The question in this section is which of 8 crystals of space group P-43m that contain selenium has a Young's modulus of 49 GPa, to within 1 GPa. The Young's modulus was calculated one candidate at a time with PBE in the unnamed code.

For each of the candidates, the mean nearest-neighbour distance is known from previous calculations. These values are given below.

\begin{tabular}{lr}
\hline
candidate & mean nearest-neighbour distance (Å) \\
\hline
Na3Li5Se4 & 2.722 \\
ZnHg3Se4 & 2.581 \\
ZnBe3Se4 & 2.286 \\
Mg3ZnSe4 & 2.537 \\
Na7LiSe4 & 2.899 \\
ZnCd3Se4 & 2.570 \\
NbAg3Se4 & 2.548 \\
NbAu3Se4 & 2.554 \\
\hline
\end{tabular}

For crystals of space group P-43m that contain selenium, earlier results suggest that a larger mean nearest-neighbour distance usually goes with a lower Young's modulus. This trend helped to decide which candidate to try next. I began with Na3Li5Se4, which gives 27 GPa. Since the result is too low, I moved to ZnHg3Se4, whose mean nearest-neighbour distance is smaller at 2.581 Å, and this gives 43 GPa. Based on a straight line through the last two results, the mean nearest-neighbour distance needed is about 2.528 Å. The closest remaining candidate is Mg3ZnSe4 (2.537 Å), giving 48 GPa. This is close enough to 49 GPa to meet the tolerance, so this crystal is the one that was wanted.